Selecting from crystals that contain molybdenum a crystal with a required Young's modulus

Out of 10 crystals that contain molybdenum, I looked for one with a Young's modulus of 412.30 GPa, within 10.00 GPa. Each candidate was calculated in turn using PBEsol in the unnamed code. The table below lists the volume per atom of each candidate, taken from earlier calculations.

| candidate | structure | volume per atom (Å³) |
|---|---|---|
| TaNbMo2 | Cmmm | 16.321 |
| WMoC | P3m1 | 12.300 |
| TiMo2 | CdI2 type | 15.327 |
| VMoSi4 | Cmme | 12.910 |
| NbMoN2 | Pmm2 | 10.258 |
| WMoB | P3m1 | 12.682 |
| W2MoSi5Ge | Cm | 13.587 |
| TiNbMo2 | P2/m | 15.856 |
| VMo3N4 | P-3m1 | 9.487 |
| TaW2Mo | Heusler | 15.988 |

Previous results indicate that, for crystals that contain molybdenum, those with a larger volume per atom tend to have a lower Young's modulus. I used this to select the candidates. The first candidate is VMo3N4, and its Young's modulus comes out as 589.81 GPa. As this is too high, a crystal with a larger volume per atom was needed, and WMoC, at 12.300 Å³, gives 412.98 GPa. This lies close enough to the target of 412.30 GPa, so the search ended with this crystal after two runs.